To identify a crystal with a longitudinal speed of sound of 5.353 km/s (tolerance 0.100 km/s) among 17 crystals of two elements, PBEsol calculations were run in the unnamed plane-wave code for one candidate at a time.

For all candidates, the mean atomic mass had been determined previously. The values are listed below.

| candidate | mean atomic mass (u) |
|---|---|
| VCu2 (Immm) | 59 |
| ScS (NiAs type) | 39 |
| Ti5Cu3 (P4/mmm) | 54 |
| FeIr3 (Cu3Au type) | 158 |
| Si7Ge (P-43m) | 34 |
| LiAu8 (I4/mmm) | 176 |
| RhRu3 (P-6m2) | 102 |
| Ni2Rh7 (P-31m) | 93 |
| V4W3 (I4/mmm) | 108 |
| ZrN (rock salt) | 53 |
| LaRh2 (cubic Laves) | 115 |
| Ir3Si (Cu3Au type) | 151 |
| Ni7Pd (Fm-3m) | 65 |
| Cu2Ir (CdI2 type) | 106 |
| Nb2Mo3 (R-3m) | 95 |
| ScSe (rock salt) | 62 |
| Nb2Mo3 (I4/mmm) | 95 |

Candidates were selected using the trend found earlier for crystals of two elements: a higher mean atomic mass mostly came with a lower longitudinal speed of sound. The initial candidate, ZrN, gave a longitudinal speed of sound of 8.117 km/s. As the last result was too high, the search moved to a higher mean atomic mass and took Ir3Si (151 u), giving 5.370 km/s. With this result, the crystal that was looked for had been found.